**Search over strain along [001] under uniaxial stress for a target minimum direct gap in LuScTa2O8 (P2)**

This record follows a search for the strain along [001] under uniaxial stress that brings the minimum direct gap of LuScTa2O8 (P2) to 3.97 eV, within 0.01 eV. All runs used PBE in VASP. Calculations are available only at the following settings: -1.5, 0, +1.5 and +3 %.

The search begins with a run at 0 %. The result is 4.05 eV.

The result is above the target. A single run does not tell us the direction, so a second one follows at +3 %, giving 3.97 eV.

The result lies within the tolerance, and no further runs are needed.